We have 12 sheets that contain hydrogen, and we want the one whose ionisation energy comes to 5.38 eV, give or take 0.10 eV. Each candidate gets its own HSE06@PBE calculation in GPAW. One thing to keep in mind is that the structures were relaxed with PBE+D3(BJ) before these calculations were done.

From earlier calculations, we already know the band gap of each candidate:

| candidate | form | band gap (eV) |
|---|---|---|
| H3OF | 2 layers | 9.125 |
| CaH2O2 | 2 layers | 5.347 |
| LiPH2O2 | single layer | 6.811 |
| MgH2O2 | 5 layers | 5.017 |
| SrH4O3 | 2 layers | 5.821 |
| CaCdH4O4 | 3 layers | 4.334 |
| CaHBr | single layer | 5.556 |
| MgZnH4O4 | 2 layers | 4.442 |
| ZrP2H2O6 | 2 layers | 6.397 |
| Mg4H2O5 | single layer | 4.158 |
| AlHO2 | 2 layers | 6.055 |
| HC | single layer | 4.362 |

Earlier results for sheets that contain hydrogen show that those with a larger band gap mostly have a higher ionisation energy, and we use this to guide the choice.

Starting with H3OF, the ionisation energy is 10.67 eV.

The result exceeds the target, so a smaller band gap is needed. HC has 4.362 eV and gives 5.41 eV.

So this crystal is the one we wanted, and we are done.